The biaxial strain in the (001) plane required for Al2Ni (Immm) to have a maximum zone-centre phonon frequency without LO shift of 451 cm⁻¹, within a tolerance of 1 cm⁻¹, is found through a series of r2SCAN calculations in VASP 6.6.1. Runs can be carried out at -2.4, -1.6, -0.8 and 0 %, and at no other setting.

The search begins at 0 %, where the result is 456 cm⁻¹. The value from the first run, made at the end of the available range, is too high. The search accordingly moves to the settings that remain on one side, beginning with -1.6 %, which gives 447 cm⁻¹. A linear estimate from the last two results places the target near -0.89 %. The closest setting available, -0.8 %, yields 453 cm⁻¹. The search concludes without success. The target of 451 cm⁻¹ lies between the values for the adjacent settings -1.6 % and -0.8 %, and both miss it by more than the tolerance. The closer value, 453 cm⁻¹, belongs to -0.8 %. A linear estimate puts the required setting at about -1.07 %.

The following table gives all runs in the order in which they were carried out.

| strain (%) | max. phonon at Γ, no LO shift (cm⁻¹) |
|---|---|
| 0 | 456 |
| -1.6 | 447 |
| -0.8 | 453 |